# TiO2 (P3_221): biaxial strain in the (0001) plane for a specified in-plane stress

For TiO2 (P3_221), the biaxial strain in the (0001) plane giving an in-plane stress of -0.766 GPa, within 0.070 GPa, is located through rigid-ion Morse calculations in LAMMPS. Only the following settings are available for runs: -1.5, -0.75, +0.75 and +1.5 %.

Run 1 is at +1.5 %: 1.127 GPa.

The value is too high. Since more stretching needs more tensile stress, the next run uses -0.75 %, which gives -0.579 GPa.

Continuing in the same direction to -1.5 % gives -0.753 GPa.

The search ends at -1.5 %: -0.753 GPa meets -0.766 GPa, after three runs.

Below, the runs appear in the order in which they were made, with their results.

```
strain (%)  in-plane stress (GPa)
1.5                         1.127
-0.75                      -0.579
-1.5                       -0.753
```